## On locating a prescribed density among crystals that contain phosphorus

A density of 2.716 g/cm³, within 0.100 g/cm³, is to be found among 11 crystals that contain phosphorus. Calculations with PBE in VASP 6.6.1 are carried out for one candidate at a time. The mean atomic mass of each candidate is already known and is listed in the table below.

| candidate | structure | mean atomic mass (u) |
|---|---|---|
| BiSbP2 | P6/mmm | 98 |
| Al5P2 | Pmmm | 28 |
| BPO4 | I-4 | 18 |
| Al2P | Pmmm | 28 |
| LiP4Te3 | Pm-3m | 64 |
| AsP2 | cubic Laves | 46 |
| MoB3P4 | P-43m | 32 |
| Sr2P | rutile | 69 |
| LiPS3 | R-3c | 27 |
| ScSb2P3 | P6mm | 64 |
| GeSnP6 | P4/mmm | 47 |

In earlier results for crystals that contain phosphorus, the density mostly rises with the mean atomic mass, a higher mean atomic mass going with a higher density. This trend guides the selection.

The search begins with MoB3P4, and its density is found to be 3.722 g/cm³. This result is too high, so a crystal with a lower mean atomic mass is taken next: BPO4, with a mean atomic mass of 18 u. It gives 2.657 g/cm³. This crystal meets the target of 2.716 g/cm³ within the tolerance and is thus the one that was sought. The search required two runs.